### Tuning the minimum optical phonon frequency of InCu3O2 (R-3m) by pressure

This search finds the pressure that brings the minimum optical phonon frequency of InCu3O2 (R-3m) to 71.70 cm⁻¹, with a tolerance of 0.60 cm⁻¹. All runs were done with PBEsol in the unnamed code. Keep in mind that the calculations are available at 0, 2.5, 5, 7.5 and 10 GPa and at no other settings.

The first run, at 0 GPa, gives 73.91 cm⁻¹.
Starting from an extreme setting, the first result was too high. Settings on that side are exhausted by definition, so we move inward to 2.5 GPa. The result there is 71.95 cm⁻¹.
This falls inside the tolerance, so no further runs are needed. In total the search took two runs.